The target is a minimum direct gap of 4.88 eV for ZnPb2F6 (I4/mmm), with a tolerance of 0.02 eV. The pressure is varied between runs, each calculated with r2SCAN+rVV10 in the unnamed plane-wave code. At settings other than 0, 2.5, 5 and 7.5 GPa, no runs could be done.

At 2.5 GPa, the first calculation yields 4.75 eV. Being too low, the result calls for a change of setting whose direction is not yet known. The run at 5 GPa gives 4.83 eV.

A linear estimate from the last two results places the target near 6.6 GPa. The run is made at 7.5 GPa, the closest available setting, and yields 4.91 eV. The settings 5 GPa and 7.5 GPa are adjacent, and the target of 4.88 eV lies between their results, but neither result falls within the tolerance. The closer of the two is 7.5 GPa, with 4.91 eV. Linear interpolation between them reaches the target at about 6.6 GPa.